### Picking one of the crystals of two elements by its Debye temperature

Take 10 crystals of two elements. We look for a Debye temperature of 191.50 K, with a tolerance of 10.00 K. We calculate one crystal after another with PET-OMat-S in UPET. From earlier calculations, we already know the volume per atom of each candidate. Here they are.

| candidate | structure | volume per atom (Å³) |
|---|---|---|
| PtSi | Pnma | 15.31 |
| NiIr | P4/mmm | 12.72 |
| NiAu3 | Cu3Au type | 16.16 |
| LiIn | CsCl type | 19.76 |
| CoRh | P3m1 | 12.71 |
| VAu3 | Cu3Au type | 17.53 |
| CdSe | zinc blende | 29.90 |
| WB | I4_1/amd | 10.50 |
| BaGa2 | P6/mmm | 29.47 |
| MnAl2 | P4/mmm | 16.01 |

Among crystals of two elements, earlier results link the two properties. A larger volume per atom mostly comes with a lower Debye temperature. That guides the next choice.

1. The first candidate is MnAl2. Its Debye temperature comes out at 556.90 K.
2. The value is above the target. Next comes a crystal with a larger volume per atom: CdSe, at 29.90 Å³. Its result is 184.51 K.

That is close enough to the target. This crystal is the one, and it took two runs to find.